**Locating a crystal with a chosen density among crystals that contain ruthenium**

Among 12 crystals that contain ruthenium, we look for one with a density of 12.01 g/cm³, within 0.20 g/cm³, calculating the density with MACE-MPA-0 in MACE for one candidate at a time. The mean atomic mass is already known for every candidate and is listed below.

| candidate | structure | mean atomic mass (u) |
|---|---|---|
| SrZnRuO4 | I4mm | 45 |
| Al6CoRh3Ru2 | Pmmm | 61 |
| Co2NiRu | P-6m2 | 69 |
| AlCoRuSn | P4mm | 76 |
| RhRu | C2/m | 102 |
| ZnNi3Ru2 | P4/mmm | 74 |
| Pd2PtRuGe4 | Pm | 100 |
| Co2Cu2Ru | I4/mmm | 69 |
| KLaTiRuO6 | P4mm | 42 |
| CoNiRu2Si8 | P4mm | 45 |
| CoNi2RuSi8 | P4mm | 42 |
| BaRu2O6 | P-31m | 48 |

Earlier results for crystals that contain ruthenium show that those with a higher mean atomic mass mostly have a higher density, and we use this to guide the choice among them.

The search starts with Co2Cu2Ru, which gives 9.54 g/cm³. To bring the result up, we pick a crystal with a higher mean atomic mass, namely Pd2PtRuGe4 (100 u), and obtain 10.24 g/cm³. Since the value is too low, the next candidate should have a higher mean atomic mass. We chose RhRu, with 102 u, and found 12.02 g/cm³. That result lies within the tolerance, which makes this crystal the one sought. The search took three runs in total.